The question is which of 13 crystals that contain oxygen has a band gap of 7.65 eV, within 0.20 eV. The band gap is calculated one candidate at a time with r2SCAN in Quantum ESPRESSO. The geometries used here come from an earlier relaxation with PBEsol.

The following table gives the mean atomic mass of all candidates. These values were available before the search.

| candidate | mean atomic mass (u) |
|---|---|
| LiAgCO3 (P1) | 29 |
| BeCdO2 (Pmn2_1) | 38 |
| CdSiO3 (Cm) | 38 |
| WMoO6 (P4mm) | 47 |
| Ba2ZrTiO6 (P4mm) | 51 |
| SiC2O6 (C2) | 16 |
| WO2 (rutile) | 72 |
| RbKO (P4/nmm) | 47 |
| NaNbO3 (R3c) | 33 |
| MgZnCd2O4 (P3m1) | 47 |
| ScAlO3 (R32) | 24 |
| Ba2SrTi3O9 (Cmm2) | 43 |
| BaCoO3 (P6_3/mmc) | 49 |

Earlier results for crystals that contain oxygen show that those with a higher mean atomic mass mostly have a smaller band gap. This trend guides the choice of candidates. We start with LiAgCO3. The calculation gives 2.27 eV. This is too low. A crystal with a lower mean atomic mass is next: SiC2O6, with 16 u. It gives 7.74 eV. The target is reached with SiC2O6, at 7.74 eV. This took two runs.